### Tuning the density of YIn3N4 (Cmmm) by biaxial strain in the (100) plane

The biaxial strain in the (100) plane is sought at which the density of YIn3N4 (Cmmm) comes to 7.469 g/cm³, to within 0.020 g/cm³. Runs use MACE-MPA-0 with MACE. The entries for this crystal cover -1.5, -0.75, 0, +0.75 and +1.5 % and no other settings.

The first run, at 0 %, gives 7.535 g/cm³. The last result is too high. As stretching a crystal usually lowers its density, the next candidate is +1.5 %, whose run gives 7.380 g/cm³.

The last two results, joined by a straight line, point to about +0.64 %. At +0.75 %, the nearest setting, the result is 7.458 g/cm³. This value is close enough to 7.469 g/cm³, so no further runs are needed. Total: three runs.